We sought the pressure at which the change in volume per atom of NbPI (P-6m2) reaches -12.7 %, within 0.3 %, using rev-vdW-DF2 calculations in Quantum ESPRESSO 7.5. Runs can be carried out only at 0.5, 1, 1.5 and 2 GPa, with no intermediate settings.

A first calculation at 0.5 GPa gives a value of -1.5 %. With the first run placed at one end of the range of settings and its result too high, all remaining candidates lie on a single side. Among them, 1 GPa comes next, and it gives -11.3 %. The last step went in the right direction but not far enough, so we continued further to 2 GPa, which gives -12.9 %. This value is within the tolerance, so the search ends after three runs.